# Searching among crystals that contain silicon for a target density

Which of these 10 crystals that contain silicon has a density of 4.81 g/cm³, within 0.20 g/cm³? To answer that, the candidates were calculated one at a time with PBEsol in the unnamed plane-wave code.

What we did know from the start is the mean atomic mass of each crystal:

| candidate | mean atomic mass (u) |
|---|---|
| Ag2SiPb (P6_3/mmc) | 112.76 |
| Fe2Si (I4/mmm) | 46.59 |
| Si2Ge3SnPbC (Pm) | 76.50 |
| Cd2SiGeAs4 (I-4) | 78.15 |
| Ca3SiO (Pm-3m) | 32.86 |
| CdCo6Cu2Si3 (Cmmm) | 56.45 |
| AlAgSiTe3Se (P1) | 89.24 |
| Ti2IrSi2 (P4/mbm) | 68.82 |
| Hf3TaSiGe (Aem2) | 136.19 |
| VMoSi2Ge2 (Aem2) | 58.05 |

The choice is guided by earlier results for crystals that contain silicon: in those, a higher mean atomic mass mostly came with a higher density.

The search begins with Ti2IrSi2. Its density is 7.95 g/cm³. Too high, so the next choice is a crystal whose mean atomic mass is lower. That is Ca3SiO, at 32.86 u, and it comes out at 2.70 g/cm³. A straight line through the last two results puts the target at a mean atomic mass of about 47.31 u. Of the crystals left, Fe2Si comes nearest (46.59 u), and it gives 7.45 g/cm³. So the search ends here with no hit. It is worth seeing how that conclusion is reached. The results and the guiding rule together say the wanted crystal should have a mean atomic mass between 32.86 u and 46.59 u, and when I checked the candidates we had not run yet, none of them fell between those values. The closest result was Ca3SiO's, at 2.70 g/cm³.